Which of 13 crystals that contain yttrium has a longitudinal speed of sound of 3.9 km/s, to within 0.1 km/s? Calculations with PBEsol in Quantum ESPRESSO 7.5, one candidate at a time, answer this. The table below gives the mean atomic mass of each candidate, which is already known.

```
candidate	structure	mean atomic mass (u)
Y2AsPO8	I-4m2	34
Y2GaN3	I4/mmm	48
Y3Sc2InN6	P-3m1	46
Y2AlInN4	P3m1	47
NaYS2	R-3m	44
Y3MgTl2	P-3m1	117
YGa2	P6/mmm	76
Y2SiGeO7	Cm	36
YAl2InN4	P-42m	39
YVSe4	I4_1/amd	76
Y3InAg2	P-3m1	100
YAlO3	P3m1	33
YScTa2O8	P2	52
```

In earlier work on crystals that contain yttrium, the longitudinal speed of sound has generally been lower where the mean atomic mass is higher, so we pick candidates with that in mind.

1. The first candidate is Y2AsPO8, and its longitudinal speed of sound comes out as 6.9 km/s.
2. Too high, then, so we look for a higher mean atomic mass and pick YGa2 (76 u). The result is 5.1 km/s.
3. The last two results, taken on a straight line, reach the target at a mean atomic mass of approximately 104 u. The candidate closest to this value is Y3InAg2 (100 u), for which the result is 3.9 km/s.

That matches the target of 3.9 km/s, and the search stops after three runs.